For BaCaTi2O6 (Imm2), the biaxial strain in the (100) plane giving a band gap of 2.115 eV, within 0.010 eV, was sought. The runs used PBEsol in GPAW 26.7.0. Runs were available for -1, 0, +1 and +2 %, and only for these.

Starting at 0 %, the calculation returned 2.307 eV. The value was above the target. With one run only the direction was unknown, so +1 % was tried next, giving 2.331 eV. The previous step led away from the target, so a run at -1 %, on the opposite side, followed, giving 2.112 eV. The result lay within the tolerance of the target, so no further runs were made.